Tuning the density of MgZn3Se4 (P3m1) by biaxial strain in the (0001) plane

Calculations with PET-OMAD-S in UPET 0.3.1 were used to determine at which biaxial strain in the (0001) plane the density of MgZn3Se4 (P3m1) came to 4.514 g/cm³, within 0.010 g/cm³. Only the settings 0, +1.5, +3 and +4.5 % were available for the runs.

Starting at +3 %, the first result was 4.601 g/cm³.

Because stretching a crystal usually lowers its density, and the value obtained so far was too high, the appropriate next setting was +4.5 %. It gave 4.514 g/cm³.

This was within the tolerance, and the search ended there.